Which biaxial strain in the (0001) plane gives AuSn (NiAs type) the wanted volume per atom

Runs with PBEsol in the unnamed code are used to locate the biaxial strain in the (0001) plane at which the volume per atom of AuSn (NiAs type) equals 23.299 Å³, within 0.070 Å³. Settings that can be run are limited to -2.4, -1.2, 0, +1.2 and +2.4 %.

Run 1, at 0 %, gives 22.526 Å³. Value too low at this point. Because stretching a crystal usually gives it more volume, the correction points toward +1.2 %. Run at +1.2 %: 22.899 Å³. From a linear estimate through the last two points, the target lies at about +2.5 %. The nearest setting available is +2.4 %, which gives 23.290 Å³. Search complete after three runs: +2.4 %, with 23.290 Å³.